This search looks for the biaxial strain in the (010) plane at which MnFe5 (P2/m) has a maximum atomic spin moment of 2.179 μB, within 0.004 μB. Each run uses PBEsol in the unnamed code. Runs are available only at -1, -0.5, 0, +0.5 and +1 %.

The search starts at 0 %. The result is 2.202 μB. This is above the target. A second run at -1 % is needed to see the trend. It gives 2.158 μB. A straight line through the last two results meets the target near -0.52 %. The run at -0.5 % gives 2.179 μB. The search finished after three runs. The last result is within the tolerance.